At what biaxial strain in the (001) plane does the density of Ru2SiGe (P2_1) come to 9.37 g/cm³, within 0.01 g/cm³? This is answered by calculations with SevenNet-l3i5+D3(BJ), carried out in SevenNet 0.13.0. The settings covered by the runs are -3, -2, -1 and 0 %. No other settings can be checked with this data.

A first run is made at 0 %. It gives 9.32 g/cm³. At this point the value is too low. The search continues on the side given by the fact that stretching a crystal usually lowers its density, which leads to −1 % and a result of 9.35 g/cm³. A linear estimate from the last two runs gives about −1.7 %. The next run is therefore at −2 %, the nearest available setting, and the result is 9.38 g/cm³. That lies close enough to the target of 9.37 g/cm³, so no further runs are needed.